Out of 10 films with (001) faces, I want one whose ionisation energy comes to 3.514 eV within 0.200 eV. The calculations use r2SCAN+D3(BJ) in the unnamed plane-wave code, and I do them for one candidate at a time. From earlier calculations I already have the band gap of every candidate. They are listed here.

| candidate | crystal structure | film | band gap (eV) |
|---|---|---|---|
| Li9Bi2Sb(001) | Immm | 21.0 Å | 1.0 |
| BaTiS4(001) | C2/c | 13.9 Å | 1.5 |
| SnO2(001) | rutile | 9.7 Å | 1.3 |
| Ag2CO3(001) | P2_1/m | 9.8 Å | 1.3 |
| ScN(001) | rock salt | 4.5 Å | 0.9 |
| Ca2PN3(001) | Cmce | 11.2 Å | 3.0 |
| Ag2SeO4(001) | Fddd | 6.3 Å | 1.6 |
| SiO2(001) | rutile | 5.3 Å | 5.2 |
| CO2(001) | P4_12_12 | 12.7 Å | 6.3 |
| HfO2(001) | P2_1/c | 13.1 Å | 4.3 |

My choice follows a trend from earlier results for films with (001) faces: a larger band gap mostly means a higher ionisation energy.

Starting with SnO2(001), I obtain an ionisation energy of 6.820 eV. That is too high, so the next candidate should have a smaller band gap. I chose ScN(001), whose band gap is 0.9 eV. It gives 3.435 eV. This crystal meets the criterion, so I stopped after two runs.